### Finding the strain along [010] under uniaxial stress that gives Al2GaInP4 (Pm) the wanted uniaxial stress

I want to find the strain along [010] under uniaxial stress at which Al2GaInP4 (Pm) has a uniaxial stress of -1.83 GPa, to within 0.20 GPa. The runs use PBEsol in VASP 6.6.1. For reference, the settings that can be run are -1.5, -0.75, +0.75 and +1.5 %. Values in between cannot be computed directly.

The run at +1.5 % comes out at 1.69 GPa. So far the result is too high. It is known that more stretching needs more tensile stress. That points to +0.75 % as the next setting, and it gives 0.86 GPa. From the last two runs, a linear estimate gives -1.68 %. The closest setting available is -1.5 %, and it gives -1.79 GPa. The target of -1.83 GPa is now met within the tolerance, so the search ends after three runs.